## The mean nearest-neighbour distance of ZnSe (wurtzite) as a function of biaxial strain in the (10-10) plane

At which biaxial strain in the (10-10) plane does the mean nearest-neighbour distance of ZnSe (wurtzite) reach 2.486 Å, within 0.001 Å? I answer this question with calculations using PBE in VASP 6.6.1. Calculations are available only at the following settings: -2.4, -1.2, 0, +1.2 and +2.4 %.

The first run, at 0 %, gives 2.483 Å. The value so far is too low. Since stretching a crystal usually moves its atoms apart, I move to +1.2 %, which gives 2.486 Å. This lies within the tolerance of the target, so I end the search here, after two runs.